Finding the biaxial strain in the (0001) plane that gave Hf2Ti3C2N3 (R3m) a set density

Calculations with PBE in VASP were used to find the biaxial strain in the (0001) plane that brought the density of Hf2Ti3C2N3 (R3m) to 8.445 g/cm³, within 0.030 g/cm³. Only the settings -2.4, -1.2, 0, +1.2 and +2.4 % were available for runs.

Started at 0 %. Result: 8.728 g/cm³. Since the value was too high and stretching a crystal usually lowers its density, the setting was moved to +1.2 %. That run gave 8.578 g/cm³. From a straight line through the last two points, the target lay at about +2.3 %. At +2.4 %, the nearest available setting, the result was 8.431 g/cm³. This result was close enough to the target of 8.445 g/cm³, within the tolerance, and the search was finished.